At what biaxial strain in the (11-20) plane does the volume per atom of Ge3Sn (P3m1) come to 26.13 Å³, within 0.02 Å³? This is settled by calculations with tblite using GFN1-xTB. It should be kept in mind that the available settings are limited to 0, +0.5, +1 and +1.5 %.

At +0.5 %, the initial calculation yields 26.27 Å³.

The result so far was too high, and since stretching a crystal usually gives it more volume, the next run used 0 %, which gave 26.14 Å³.

This lies within the tolerance, and the search ended there.